### Which of the crystals that contain ruthenium has the wanted density

Among 13 crystals that contain ruthenium, which one has a density of 6.4 g/cm³, within 0.2 g/cm³? Calculations with PBE in VASP check one candidate at a time.

Each candidate's mean atomic mass is known in advance. It is given below.

| candidate | structure | mean atomic mass (u) |
|---|---|---|
| Sr2YRuO6 | R-3 | 46 |
| TiTa2Nb2Ru5 | P4/mmm | 110 |
| Sr3Ru2O7 | I4/mmm | 48 |
| NbCo2Ru | P4/mmm | 78 |
| AlCoRu | I4mm | 62 |
| LaRu2BiO6 | R3 | 65 |
| PdRuSi2 | Pmn2_1 | 66 |
| CuHg2Ru | P4/mmm | 141 |
| NiRuGe2 | P2_1 | 76 |
| RuAs2 | Pnnm | 84 |
| Ba2TiRuO6 | C2/m | 52 |
| Mn3Fe2RuAs3 | Amm2 | 67 |
| NiPt2RuSi4 | Pm | 83 |

We choose by mean atomic mass. For crystals that contain ruthenium, a higher mean atomic mass has mostly gone with a higher density.

1. First candidate: NiPt2RuSi4. Result: 9.7 g/cm³.
2. Above the target. The next candidate, Sr2YRuO6, has a lower mean atomic mass of 46 u. It gives 5.5 g/cm³.
3. Draw a straight line through the last two results. It meets the target at a mean atomic mass of about 54 u. So we try Ba2TiRuO6, whose mean atomic mass is 52 u. It gives 6.4 g/cm³.

This crystal matches the target. The search ends.